The task is to find, among 11 crystals that contain tellurium, a crystal whose minimum direct gap is 1.92 eV, to within 0.07 eV. Each candidate is calculated in turn with revPBE in Quantum ESPRESSO. Before these calculations, the structures had been relaxed with another method, PBE. The following table lists the candidates together with their mean atomic mass, which is already known.

| candidate | structure | mean atomic mass (u) |
|---|---|---|
| Ga2TeS2 | I4_1md | 66.2 |
| Cd4TeSe3 | P3m1 | 101.8 |
| MgZn2Te3 | P3m1 | 89.6 |
| Mg4Te3Se | P3m1 | 69.9 |
| Cd4Te3Se | P-43m | 113.9 |
| Y2TeS2 | I4_1md | 73.9 |
| CdTe | zinc blende | 120.0 |
| Zn2TeSe | P3m1 | 84.3 |
| SnPbTeS | R3m | 121.4 |
| Ca4TeCI2 | C2/m | 69.2 |
| Cd2Pb8Te5S5 | Cm | 134.0 |

The choice is guided by earlier results for crystals that contain tellurium. In these, a higher mean atomic mass mostly comes with a smaller minimum direct gap.

Our first choice is CdTe, and its minimum direct gap turns out to be 0.68 eV.

As the value falls short of the target, a crystal with a lower mean atomic mass is chosen next. This is Y2TeS2, at 73.9 u, and the result is 1.92 eV.

With this result the search ends: this crystal is the one that was looked for.